Search among 13 crystals that contain carbon for one with a band gap of 3.47 eV, with a tolerance of 0.20 eV. The band gap of each candidate is calculated in turn, with HSE06 in the unnamed plane-wave code. Structures were relaxed beforehand with PBEsol. Known mean atomic mass for all candidates:

```json
[
  {"candidate": "TiTaSiC3", "structure": "Imm2", "mean atomic mass (u)": 48.82},
  {"candidate": "HfSi3C4", "structure": "P3m1", "mean atomic mass (u)": 38.85},
  {"candidate": "RbSeCF3", "structure": "P2_1/c", "mean atomic mass (u)": 38.91},
  {"candidate": "Si2Ge2PbC5", "structure": "R3m", "mean atomic mass (u)": 46.87},
  {"candidate": "SiC", "structure": "wurtzite", "mean atomic mass (u)": 20.05},
  {"candidate": "CrMoC2S2", "structure": "P2/m", "mean atomic mass (u)": 39.35},
  {"candidate": "Si5SnC6", "structure": "Pm", "mean atomic mass (u)": 27.60},
  {"candidate": "Cu2SeC2SN2", "structure": "Pm", "mean atomic mass (u)": 36.27},
  {"candidate": "SiCO4", "structure": "P-3m1", "mean atomic mass (u)": 17.35},
  {"candidate": "VTl2CS", "structure": "P-6m2", "mean atomic mass (u)": 100.75},
  {"candidate": "TiW2CN2", "structure": "P-6m2", "mean atomic mass (u)": 75.93},
  {"candidate": "HfC", "structure": "zinc blende", "mean atomic mass (u)": 95.25},
  {"candidate": "FeRuCS", "structure": "Pmn2_1", "mean atomic mass (u)": 50.25}
]
```

Previous data on crystals that contain carbon link a higher mean atomic mass to a smaller band gap in most cases, and that steers which candidate comes next.

The search starts with Si2Ge2PbC5, whose band gap comes out at 0.87 eV.

Too low. Next is SiC, which has a lower mean atomic mass (20.05 u), giving 3.16 eV.

With the value too low, SiCO4 comes next for its lower mean atomic mass of 17.35 u, and it gives 3.80 eV.

No crystal found for the target of 3.47 eV. According to the guiding rule and the results collected, a suitable crystal would have its mean atomic mass somewhere from 17.35 u to 20.05 u. None of the remaining untried candidates has a mean atomic mass in that window. Closest was SiC, at 3.16 eV.